Here I try to find, out of 14 films that contain indium, one whose surface energy is 0.59 J/m² within 0.05 J/m². Each candidate is calculated separately with PBEsol in Quantum ESPRESSO. From earlier calculations, I already have the mean nearest-neighbour distance for every candidate:

| candidate | crystal structure | film | mean nearest-neighbour distance (Å) |
|---|---|---|---|
| YScIn2N4(010) | C2/m | 5.0 Å | 2.21 |
| In4AsP2N(11-20) | R3m | 6.1 Å | 2.38 |
| AlIn2Sb3(11-20) | P3m1 | 9.1 Å | 2.73 |
| In2O3(0001) | R-3c | 4.8 Å | 2.02 |
| MgTiIn2N4(11-20) | P-6m2 | 7.0 Å | 2.01 |
| InCuSe2(110) | I-42d | 4.1 Å | 2.42 |
| GaIn2SbAs2(100) | Imm2 | 8.6 Å | 2.54 |
| InPd(110) | CsCl type | 13.8 Å | 2.76 |
| InCd2CuS4(100) | I-42m | 11.3 Å | 2.37 |
| AgInTe2(11-20) | R3m | 6.9 Å | 2.73 |
| InHg2(100) | I4/mmm | 5.5 Å | 3.12 |
| CsInTe3(010) | P2_1/c | 19.9 Å | 3.00 |
| GaInN2(010) | Pmc2_1 | 17.5 Å | 1.99 |
| YSc2InN4(100) | I-4m2 | 6.9 Å | 2.22 |

In earlier results for films that contain indium, the surface energy mostly falls as the mean nearest-neighbour distance rises, so a larger mean nearest-neighbour distance points to a lower surface energy. I picked candidates on that basis.

Starting with AgInTe2(11-20), I obtain a surface energy of 0.27 J/m². The last result falls short, so I turn to GaIn2SbAs2(100), whose mean nearest-neighbour distance of 2.54 Å is smaller. This gives 0.53 J/m². Drawing a straight line through the last two results, I expect the target at a mean nearest-neighbour distance of about 2.50 Å. InCuSe2(110), with 2.42 Å, is nearest and gives 0.36 J/m². The result for InCuSe2(110) moved away from the target, against the rule of thumb, so the mean nearest-neighbour distance is not all that counts. I continue the search. To bring the value up, I pick YSc2InN4(100), with a smaller mean nearest-neighbour distance (2.22 Å), and get 1.08 J/m². The last two results, joined by a straight line, suggest a mean nearest-neighbour distance of about 2.36 Å. I take InCd2CuS4(100) (2.37 Å) as the nearest candidate left and get 0.94 J/m². To bring the value down, I pick In4AsP2N(11-20), with a larger mean nearest-neighbour distance (2.38 Å), and get 0.59 J/m². This is the crystal I was looking for.